Which of these 15 crystals that contain tellurium has a band gap of 3.2 eV, within 0.1 eV? To find out, I calculate the band gap for one candidate at a time with GLLB-SC in GPAW 26.7.0. Before these calculations, the structures had been relaxed with r2SCAN.

The table below gives the known mean atomic mass of each candidate.

| candidate | structure | mean atomic mass (u) |
|---|---|---|
| CdPb3Te2Se2 | P2_1/m | 143.39 |
| Cd6Te4SeS | P3 | 107.99 |
| MgZn3Cd4Te5Se3 | Pm | 96.56 |
| Cd6TeSe3S2 | Pm | 91.92 |
| Zn2Cd2TeSe2S | Pmm2 | 84.15 |
| Ca2TeSe | R3m | 71.68 |
| MgTe2 | Pa-3 | 93.17 |
| Zn2CdTe3 | C222_1 | 104.33 |
| Ge6SnPbTe8 | Cm | 111.41 |
| Ga2HgTe4 | I-4 | 121.49 |
| Sr2Hf2TeO5 | I422 | 73.98 |
| CaTe | rock salt | 83.84 |
| CdPb3Te2S2 | R-3m | 131.67 |
| MgCdTe2 | P3m1 | 97.98 |
| MgCd3Te2Se2 | P3m1 | 96.83 |

In earlier results for crystals that contain tellurium, the ones with a higher mean atomic mass were mostly the ones whose band gap was smaller, and that guided the order of the search. First came Ge6SnPbTe8. Its band gap came out at 0.9 eV. That is too low, so the next candidate has a lower mean atomic mass: Ca2TeSe, with 71.68 u. It gave 5.0 eV. The linear estimate from the last two results is a mean atomic mass of about 89.12 u. The remaining candidate nearest to that is Cd6TeSe3S2, at 91.92 u, and it gave 1.1 eV. Drawing a straight line through the last two results, the target should lie near a mean atomic mass of 81.02 u. The closest remaining candidate is CaTe (83.84 u), which gave 3.2 eV. Since that is close enough to 3.2 eV, this crystal is the one the search was meant to find, and the search ends after four runs.